To find the share of O replaced by Se that gives LiNbO2 (P6_3/mmc) a lattice parameter a of 2.93 Å within 0.01 Å, I ran a series of HSE06 calculations with the unnamed plane-wave code. I could run the calculations only at the following settings: 0, 2.78, 6.25 and 25 %.

I began at 25 %, which gave 3.01 Å. Since the first result, taken at the outermost setting, was too high, only one direction was left to explore. The next run used 2.78 % and returned 2.91 Å. The last two runs, joined by a straight line, point to about 7.2 %. I therefore calculated at 6.25 % and obtained 2.93 Å. With this value inside the tolerance, I ended the search, having made three runs.

The runs described above are listed below in the order in which I carried them out.

\begin{tabular}{lr}
\hline
share replaced (\%) & a (Å) \\
\hline
25 & 3.01 \\
2.78 & 2.91 \\
6.25 & 2.93 \\
\hline
\end{tabular}